A Drude plasma energy of 9.3 eV, with a tolerance of 0.1 eV, is to be found among 13 elemental crystals. Each candidate is calculated separately with LDA in SIESTA.

Values of Fermi velocity known from earlier calculations are listed below for each candidate:

| candidate | structure | mean Fermi velocity (×10⁵ m/s) |
|---|---|---|
| Tl | hcp | 12.023 |
| Cu | fcc | 11.486 |
| Ti | fcc | 3.780 |
| Pb | fcc | 14.779 |
| Hf | fcc | 5.208 |
| Mo | bcc | 8.072 |
| Pd | fcc | 3.036 |
| Cr | bcc | 5.608 |
| Si | I4_1/amd | 12.572 |
| Tl | bcc | 13.402 |
| Nb | bcc | 5.873 |
| Rh | fcc | 6.347 |
| Ag | fcc | 14.724 |

Since earlier results for elemental crystals show that a higher Drude plasma energy is mostly found together with a higher Fermi velocity, the candidates were chosen accordingly.

Starting with Rh, a value of 10.4 eV is found.

The value is too high. A candidate with a lower Fermi velocity, Ti at 3.780 ×10⁵ m/s, was calculated next and yields 6.4 eV.

A linear estimate from the last two results places the target near a Fermi velocity of 5.641 ×10⁵ m/s. The closest remaining candidate is Cr, at 5.608 ×10⁵ m/s, which gives 7.6 eV.

To bring the result up, Nb was tried, having a higher Fermi velocity of 5.873 ×10⁵ m/s. It gives 9.6 eV.

No crystal meeting the criterion was identified in four runs. The required Fermi velocity is estimated to lie between 5.608 ×10⁵ m/s and 5.873 ×10⁵ m/s, judging from the results obtained and the rule followed in the search. None of the candidates not yet computed has a value in that range. The best result was recorded for Nb: 9.6 eV.